Workflow record: volume per atom of CuRh2Se4 (spinel) controlled by biaxial strain in the (100) plane

For CuRh2Se4 (spinel), the biaxial strain in the (100) plane was sought at which the volume per atom equalled 19.45 Å³ to within 0.02 Å³. The runs used r2SCAN in VASP 6.6.1. Only the settings -2.25, -1.5, -0.75 and 0 % were available for the runs.

The first run, at 0 %, gave 19.56 Å³. The run left the value too high. As stretching a crystal usually gives it more volume, the setting was moved to -1.5 %, and the result was 19.32 Å³. A linear estimate from the last two runs put the target at about -0.69 %, so the next run was made at the nearest available setting, -0.75 %. It gave 19.44 Å³. With the result within the tolerance around the target of 19.45 Å³, the search was complete after three runs.